Aim: find the strain along [010] under uniaxial stress at which the transverse strain of Ge2SeS (P2_1/m) reaches 0.770 %, within 0.070 %. Calculations with rev-vdW-DF2 in VASP 6.6.1 answer this. The available settings are -1.5, -0.75, +0.75 and +1.5 %. No other setting can be run.

First run at -0.75 %. Result: 0.356 %.

The value is too low. We know that a crystal that is stretched in one direction usually shrinks across it. So we move to -1.5 %. The result is 0.726 %.

This is within the tolerance. The search ends.